Looking through films that contain selenium for a suitable ionisation energy

This part looks for a crystal among 12 films that contain selenium whose ionisation energy is 6.05 eV, with a tolerance of 0.05 eV. Candidates are calculated one after the other with PBEsol, using Quantum ESPRESSO 7.5.

The table below lists the band gap of each candidate, taken from earlier calculations.

```
candidate,crystal structure,film,band gap (eV)
Zn4SeS3(010),Cm,7.7 Å,2.5
Pt2Se3S(010),Cm,3.7 Å,0.8
Zn5TeSe2S2(11-20),R3m,6.0 Å,2.1
Zn3BeSeS3(11-20),R3m,7.5 Å,2.6
OsSe2(001),Pa-3,8.9 Å,0.2
Pb3SeS2(10-10),P-3m1,14.6 Å,0.7
ZnCd4Se2S3(100),Imm2,6.2 Å,1.7
ZnCd3Se2S2(010),Cm,6.2 Å,2.0
ZnTl2GeSe4(100),I-42m,11.9 Å,0.6
Mg2Zn3Se2S3(11-20),R3m,3.9 Å,2.9
Zn3Cd2Se2S3(11-20),R3m,6.0 Å,2.1
In4CdP4Se(11-20),R3m,6.3 Å,0.7
```

Previous results for films that contain selenium indicate that the ionisation energy is mostly higher where the band gap is larger. This relation guided the search.

Pb3SeS2(10-10) is calculated first, with a result of 4.76 eV. Since the result is below the target, a crystal with a larger band gap is chosen next. This is Zn3BeSeS3(11-20), whose band gap is 2.6 eV, and it gives 6.02 eV. With this value inside the tolerance, this crystal is the one that was looked for.